**Which of the crystals of two elements has the wanted Debye temperature**

Here is how I searched 15 crystals of two elements for a Debye temperature of 264 K, within 10 K. The runs used MACE-MPA-0 in MACE, one candidate at a time. For guidance I used the mean atomic mass, which is known for all of them:

```
candidate             mean atomic mass (u)
Ge5Sn7 (P3m1)                        99.51
Rh2Bi (antifluorite)                138.27
CaGe2 (I4/mmm)                       61.78
Cu3Ir (P6_3/mmc)                     95.71
Zn3Au (P-6m2)                        98.28
Co3Pd (C2/m)                         70.80
InBi (zinc blende)                  161.90
SrO (rock salt)                      51.81
Fe3Pd5 (Pm)                          87.45
NbRh (P4/mmm)                        97.91
Co2Ni (CdI2 type)                    58.85
NiTe (NiAs type)                     93.15
AlRe3 (R-3m)                        146.40
HgO (P3_121)                        108.29
CaIn3 (Cu3Au type)                   96.13
```

Earlier results for crystals of two elements show that those with a higher mean atomic mass mostly have a lower Debye temperature. I used that to pick the next candidate. The first candidate was SrO. Its Debye temperature came out at 431 K. The value was too high, so the next candidate needed a higher mean atomic mass. CaIn3 has 96.13 u. Its result was 192 K. A straight line through the two latest results hits the target at a mean atomic mass of about 82.78 u. The best match left is Fe3Pd5, at 87.45 u, and it gave 321 K. Drawing a straight line through the last two points gives a mean atomic mass of roughly 91.29 u. NiTe, at 93.15 u, is the nearest one left. It gave 260 K. The answer is NiTe, with 260 K. I needed four runs in total.